Here we search 11 crystals that contain germanium for a band gap of 4.178 eV, to within 0.200 eV. Each candidate is calculated in turn with r2SCAN+rVV10, using the unnamed code.

Each candidate's formation energy is available from earlier work, summarised here:

| candidate | formation energy (eV/atom) |
|---|---|
| TiNiGe (P-62m) | −0.69 |
| SiGePb (C2/m) | 0.24 |
| SiGeO4 (I4_1md) | −2.41 |
| Al2Ge2O5 (P-3m1) | −1.87 |
| Ge2SeS (R-3m) | −0.19 |
| Ge2SnPbF8 (P1) | −2.37 |
| GaGeBi3Se7 (P3m1) | −0.38 |
| HfTa2GeO8 (Pmm2) | −2.74 |
| Zn2GeSnO6 (R3) | −1.80 |
| InGeSbS4 (R3m) | −0.46 |
| GeSb2S4 (R-3m) | −0.13 |

The choice is guided by a trend seen earlier for crystals that contain germanium: those with a higher formation energy tend to have a smaller band gap. The first candidate is GeSb2S4, with a band gap of 0.000 eV. That is too low, so a crystal with a lower formation energy is next: SiGeO4, whose formation energy is −2.41 eV/atom. It gives 4.067 eV. This crystal meets the target, so the search is done.